Using the unnamed code with HSE06, the Debye temperature is calculated for one of 15 crystals of space group Cmmm after another, until one comes within 20.00 K of 526.56 K.

Here are the candidates together with their volume per atom, as found in earlier calculations.

\begin{tabular}{lr}
\hline
candidate & volume per atom (Å³) \\
\hline
TaNbAl10Pt4 & 15.244 \\
CoIr2Sn3 & 18.627 \\
AlMoO4 & 9.745 \\
HfSnO4 & 12.326 \\
LaWO4 & 14.337 \\
InWO4 & 11.940 \\
La4TeSO4 & 21.115 \\
Al3Rh5 & 13.367 \\
VSnO4 & 10.812 \\
InMoO4 & 11.922 \\
HfTi2N & 14.756 \\
Zr3VC4 & 11.798 \\
Al4Ni3Pt & 12.426 \\
Zn2CdCo6Si3 & 11.353 \\
GaMoO4 & 10.331 \\
\hline
\end{tabular}

For crystals of space group Cmmm, earlier results point to a simple pattern: the volume per atom and the Debye temperature tend to move in opposite directions. A larger volume per atom mostly means a lower Debye temperature, and the choice follows from that.

The first candidate is La4TeSO4, and its Debye temperature comes out as 260.26 K.

The value falls short, so the search turns to TaNbAl10Pt4, whose volume per atom is smaller at 15.244 Å³. Its result is 371.49 K.

That is below the target. Next comes HfSnO4, with a smaller volume per atom of 12.326 Å³, and it gives 518.46 K.

That is close enough to 526.56 K, which makes this the crystal the search was after.